Calculations with PBE in the unnamed plane-wave code are used to find the pressure that gives WSiO5 (I4mm) a minimum direct gap of 1.794 eV, with a tolerance of 0.004 eV. Runs are available at 0, 1.5, 3 and 6 GPa and at no intermediate or further settings.

The run at 0 GPa is the first and gives 1.765 eV. With the first run at the edge of the range giving too low a value, the search could only move in one direction. 3 GPa was therefore used next and gave 1.807 eV. A straight line through the last two runs reaches the target at about 2.1 GPa. The nearest available setting is 1.5 GPa, which gives 1.786 eV. The results for the neighbouring settings 1.5 GPa and 3 GPa enclose 1.794 eV, but both miss it by more than the tolerance. The search therefore finds no suitable setting. The closest value is 1.786 eV for 1.5 GPa, and a straight line between the two results gives about 2.1 GPa.